In this part we want to find the isotropic strain at which the pressure of SiO2 (rutile) reaches -17 GPa, within 1 GPa. To answer this we ran calculations with PBE in the unnamed code. Only the settings +0.6, +1.2, +1.8, +2.4 and +3 % were possible for the runs.

The run at +1.2 % comes out at -9 GPa.

Since compressing the lattice raises the pressure and our value was too high, it made sense to try +2.4 % next. That run gave -17 GPa. That lies within the tolerance of the target, so no more runs are needed.